## Finding the pressure at which AlGa2BN4 (P3m1) reaches the wanted minimum direct gap

My goal was a minimum direct gap of 3.209 eV for AlGa2BN4 (P3m1), within 0.010 eV, by adjusting the pressure. I did the calculations in ABINIT 10.8.3 at the PBE level. I should mention that the geometries were relaxed beforehand with PBEsol. Of all the settings, only 0, 2, 4, 6 and 8 GPa are open to me for runs.

I began with 0 GPa, which gave 3.080 eV. The value from my first run was too low, and that run had used the last setting available in that direction. That left one side only, so I tried 4 GPa and got 3.204 eV. Close enough to the target, so I stopped here.